# Selection by substitution energy among yttrium-doped crystals

The 11 yttrium-doped crystals are searched for a substitution energy of 0.761 eV, within 0.100 eV, by calculating one candidate at a time with SevenNet-l3i5 in SevenNet. Earlier calculations provide the change in volume per atom of every candidate, listed below.

```
candidate,crystal structure,defect,change in volume (%)
Zr3TiO8,I-42m,"Y-doped, cell of 24 atoms",2.714
ZrHfGe2O8,P422,"Y-doped, cell of 48 atoms",1.301
Ca4AlBi,P4mm,"Y-doped, cell of 24 atoms",-1.393
Ta2O5,Cmmm,"Y-doped, cell of 28 atoms",3.222
La,hcp,"Y-doped, +0.8% biaxial strain in the (0001) plane, cell of 36 atoms",-0.260
HfTiSi4,C2/m,"Y-doped, cell of 36 atoms",1.387
MgZnO2,P3m1,"Y-doped, −1.5% biaxial strain in the (0001) plane, cell of 36 atoms",1.562
LaSn3,Cu3Au type,"Y-doped, cell of 32 atoms",-0.685
Li,R-3m,"Y-doped, cell of 48 atoms",1.643
SrZrB4C4,P4/m,"Y-doped, cell of 40 atoms",-1.586
Hf2AgSb3,P-4m2,"Y-doped, cell of 24 atoms",1.920
```

Earlier results for yttrium-doped crystals show that a larger change in volume per atom mostly goes with a higher substitution energy. This guides the choice among the candidates. Y-doped SrZrB4C4 comes first and gives -1.456 eV. Too low. Next is Y-doped HfTiSi4, whose change in volume per atom is larger at 1.387 %, giving 0.702 eV. With 0.702 eV, Y-doped HfTiSi4 meets the target. The search took two runs.